I tried to determine the biaxial strain in the (0001) plane at which MoP (WC type) reaches a density of 7.34 g/cm³, allowing a deviation of 0.02 g/cm³. All runs were done with PBEsol in VASP 6.6.1. Runs were possible only at -2.4, -1.2, 0, +1.2 and +2.4 %, so I had to choose from these values.

At +2.4 %, where I began, the value came out as 7.21 g/cm³. Because stretching a crystal usually lowers its density, and my value was too low, I tried +1.2 % next and obtained 7.33 g/cm³. I reached the target at +1.2 % with a value of 7.33 g/cm³, after two runs.